# Finding the pressure that gives Si3N4 (P31c) a chosen density

Runs with GFN1-xTB in tblite are used to find the pressure that brings the density of Si3N4 (P31c) to 2.935 g/cm³, within 0.004 g/cm³. Calculations are available only at 0, 1.5, 3 and 6 GPa.

The first result, at 0 GPa, is 2.912 g/cm³. 1.5 GPa comes next and gives 2.934 g/cm³. It was chosen because the value so far is too low and pressure raises the density. The search therefore ends, since the result is within the tolerance.